The goal is a crystal with a Debye temperature of 314 K. A deviation of up to 10 K is accepted. There are 10 crystals that contain magnesium to choose from. We calculate them one by one with MACE-MPA-0 in MACE. The table below gives the mean nearest-neighbour distance of every candidate. These values come from earlier calculations.

```
candidate,mean nearest-neighbour distance (Å)
Mg2SnO4 (spinel),2.0239
MgZnSnO4 (Pmma),2.0187
MgZn4S5 (Imm2),2.3671
MgHfTa2O8 (P2),1.9675
Mg4ZnCdAs4 (Pm),2.6510
RbMg4As2P (P4/mmm),2.7803
Mg3HgSe2S2 (P3m1),2.5399
MgCr2Se4 (spinel),2.5627
MgAs2O6 (Cmmm),1.8361
MgZnO2 (P-4m2),1.9911
```

For crystals that contain magnesium, a larger mean nearest-neighbour distance mostly goes with a lower Debye temperature. The search uses this trend to pick candidates.

First comes MgZnO2. Its result is 472 K. Since the result is too high, MgZn4S5 comes next. Its mean nearest-neighbour distance of 2.3671 Å is larger. The calculation gives 337 K. A linear estimate from the last two results points to a mean nearest-neighbour distance near 2.4312 Å. The closest remaining candidate is Mg3HgSe2S2 (2.5399 Å). Its result is 237 K. No crystal was found. The window for the mean nearest-neighbour distance was 2.3671 Å to 2.5399 Å. This window follows from the data and from the rule behind the search. None of the untried candidates falls inside it. The closest result was 337 K, for MgZn4S5.